## Matching a target mean nearest-neighbour distance within crystals of space group Pm

Candidates from 11 crystals of space group Pm are calculated one by one with LDA in VASP 6.6.1 until one has a mean nearest-neighbour distance of 2.16 Å within 0.02 Å. Each candidate's mean atomic mass, already known, is listed in the table.

| candidate | mean atomic mass (u) |
|---|---|
| B2AsN | 27.6 |
| Mn2Fe5CoB4 | 40.9 |
| Cd4TeSe2S | 95.9 |
| NbMoCN | 53.7 |
| AlInSbP | 73.6 |
| HfTa3Si4 | 104.2 |
| Ni3PtSi3Ge | 66.0 |
| Fe2CoNiB4 | 34.1 |
| Zn2InAgSe4 | 83.7 |
| Co2NiPdGe4 | 71.7 |
| PdPt3Ge4 | 122.8 |

For crystals of space group Pm, earlier results indicate that the mean nearest-neighbour distance is mostly larger where the mean atomic mass is higher. This guides the choice.

First, B2AsN is calculated, giving 1.67 Å.

A higher mean atomic mass should raise the result, so Zn2InAgSe4 (83.7 u) is calculated next, giving 2.44 Å.

A straight line through the last two results puts the target at a mean atomic mass of about 63.3 u. Of those left, Ni3PtSi3Ge (66.0 u) comes nearest and gives 2.31 Å.

A straight line through the last two points gives a mean atomic mass of about 45.6 u. We take Mn2Fe5CoB4, whose mean atomic mass of 40.9 u is nearest among those left, and obtain 2.08 Å.

Linearly, the last two results point to a mean atomic mass of about 49.6 u. Among the remaining candidates, NbMoCN (53.7 u) is closest. It gives 2.16 Å.

The search therefore ends here, with this crystal as the one sought.